# Finding the biaxial strain in its plane that gives Zr2Se3S (single layer) the wanted mean nearest-neighbour distance

We look for the biaxial strain in its plane that brings the mean nearest-neighbour distance of Zr2Se3S (single layer) to 2.567 Å, with a tolerance of 0.002 Å. The calculations use LDA as implemented in CP2K 2026.2. The calculations are limited to a fixed set of settings, namely -3, -1.5, 0, +1.5 and +3 %.

The search begins at 0 %, with a result of 2.587 Å. So far the value is too high. Since stretching a crystal usually moves its atoms apart, the next run moves to the side that this points to, with -1.5 %, and gives 2.576 Å. A linear estimate through the two most recent results points to about -2.7 %. At -3 %, the nearest setting available, we get 2.567 Å. Since this lies within the tolerance, no further runs are needed.